For GeO2 (rutile), the strain along [100] under uniaxial stress is varied until the minimum direct gap comes to 3.515 eV, within 0.002 eV. The calculations use HSE06+D3(BJ) in VASP. Before these calculations, all structures were relaxed with PBEsol. The available settings are -2, -1, 0, +1 and +2 %, and runs at any other setting are not possible.

The search begins at −1 %, which gives 3.572 eV.

This is above the target. One run does not show which way to go, so a second run is made at 0 %. It gives 3.535 eV.

The last two results, joined by a straight line, reach the target at about +0.5 %. At +1 %, the nearest available setting, the result is 3.516 eV.

This is within the tolerance, and the search ends after three runs.